Here we search for the share of S replaced by Se that gives Nb2PdS6 (single layer) a formation energy of -0.68 eV/atom, within 0.01 eV/atom. Each run is a calculation with PBEsol in SIESTA 5.4.2. The available settings are 0, 16.7, 50, 83.3 and 100 %, and runs can only be done at these values.

At 50 %, the first calculation gives -0.81 eV/atom.

The result is too low, but a single run does not show which way to move. A second run at 100 % gives -0.68 eV/atom.

This falls within the tolerance, so the search is finished.